For Ga2O3 (C2/m), the aim is a minimum direct gap of 2.14 eV, within 0.01 eV. The question is what biaxial strain in the (100) plane gets there, and PBE+D3(BJ) calculations in SIESTA 5.4.2 answer it. These values rest on structures that had already been relaxed with a different method, PBEsol. The calculations can only be run at a fixed set of settings: 0, +1, +2 and +3 %.

Starting at 0 %, the calculation gives 2.23 eV.

With the first run at a limit of the range and its value too high, the remaining candidates all lie on one side. Trying +2 % next gives 2.14 eV. That is within the tolerance, so the search ends after two runs.